## Search over biaxial strain in the (0001) plane for a set mean nearest-neighbour distance in GaIn3As4 (R3m)

Target: a mean nearest-neighbour distance of 2.5799 Å for GaIn3As4 (R3m), within 0.0010 Å. The setting varied is biaxial strain in the (0001) plane, and each run uses r2SCAN in the unnamed plane-wave code. The choice of setting is confined to -0.8, 0, +0.8 and +1.6 %.

At -0.8 %, the first result is 2.5610 Å. So far the value is too low. It is known that stretching a crystal usually moves its atoms apart. Accordingly, 0 % is tried next and gives 2.5703 Å. From the last two runs, a linear estimate places the target at roughly +0.83 %. The run at +0.8 %, the nearest setting, yields 2.5799 Å. That is close enough to 2.5799 Å, and the search finishes here.